Screening films with (11-20) faces that contain oxygen by ionisation energy

Sought is a crystal among 9 films with (11-20) faces that contain oxygen whose ionisation energy lies within 0.2 eV of 2.1 eV. Calculations use PBEsol in VASP 6.6.1, one candidate after another. Known mean nearest-neighbour distances of the candidates, from earlier calculations, are listed below.

| candidate | crystal structure | film | mean nearest-neighbour distance (Å) |
|---|---|---|---|
| Li2TaNbO6(11-20) | R-3 | 7.7 Å | 1.92 |
| BaSrO2(11-20) | P-6m2 | 9.1 Å | 2.47 |
| Cs2O(11-20) | R-3m | 8.3 Å | 2.63 |
| La2SeO2(11-20) | P-3m1 | 4.0 Å | 2.36 |
| La2ZnNiO6(11-20) | R-3 | 8.2 Å | 1.97 |
| MgAlInO4(11-20) | R3m | 4.9 Å | 1.90 |
| SrBi2O6(11-20) | P-31m | 5.6 Å | 2.08 |
| Al2O3(11-20) | R3m | 7.5 Å | 1.80 |
| SrCaO2(11-20) | P-6m2 | 8.5 Å | 2.31 |

Among films with (11-20) faces that contain oxygen, a larger mean nearest-neighbour distance has mostly gone with a lower ionisation energy in earlier results, so the search uses this as a guide. Candidate one, SrCaO2(11-20), has an ionisation energy of 2.4 eV. To bring the value down, BaSrO2(11-20) is taken next, since its mean nearest-neighbour distance is larger (2.47 Å). The result is 2.2 eV. Match found. The search is complete after two runs.